We seek the biaxial strain in the (001) plane at which WO3 (P4/nmm) attains a strain normal to the plane of 1.60 %, within 0.10 %, using PBEsol calculations in CP2K 2026.2. Calculations are, however, available only at -1.5, -0.75, +0.75 and +1.5 %, so the answer must be drawn from these settings alone.

At −0.75 %, the calculation yields 0.70 %. Because a crystal that is stretched in a plane usually gets thinner across it, a value that is too low indicates which side of the range to explore. The next run, at −1.5 %, yields 1.53 %. As this is within the tolerance of the target, the search is complete, having required two runs in all.